The aim was to find, among 8 crystals of space group P3m1, one whose elastic constant C12 is 30 GPa to within 3 GPa. I used PET-OMAD-S in UPET and calculated one candidate at a time. The table below lists the volume per atom of each candidate, taken from earlier calculations.

```
candidate     volume per atom (Å³)
GaInBi2                     34.783
GaAgTeSe                    22.062
Ga2InAs3                    24.566
HfTi2TaN4                   10.097
Zn2SeS                      20.763
ZnBe2Cd3Se5S                22.665
CsAu3IN                     31.735
PdPtSbP                     18.053
```

For crystals of space group P3m1, earlier results indicate that a larger volume per atom mostly goes with a smaller value of elastic constant C12, and I chose the candidates with this in mind. My first calculation was for Ga2InAs3. The result is 38 GPa. The result lies above the target, so the next candidate was CsAu3IN, with a larger volume per atom of 31.735 Å³. Its result is 32 GPa. This is the crystal sought, with a value that matches 30 GPa within the tolerance.